### Locating the strain along [001] under uniaxial stress at which NbAlO4 (Cmmm) attains a given band gap

We seek the strain along [001] under uniaxial stress at which the band gap of NbAlO4 (Cmmm) equals 1.49 eV to within 0.01 eV. The calculations use LDA as implemented in VASP 6.6.1. Runs are limited to 0, +1, +2 and +3 %, and no intermediate settings are available.

Starting at 0 %, we obtain 1.39 eV.

A value that is too low at the outermost setting leaves only one direction for the search. The next run therefore used +1 %, and the value obtained was 1.44 eV.

Drawing a straight line through the two most recent points gives about +2.0 % for the target. The closest setting we can use is +2 %, and it yields 1.49 eV.

With this, the target of 1.49 eV is met within the tolerance, and the search stops here.

The table below gives the complete set of runs described here, in chronological order.

```
strain (%)  band gap (eV)
0                    1.39
1                    1.44
2                    1.49
```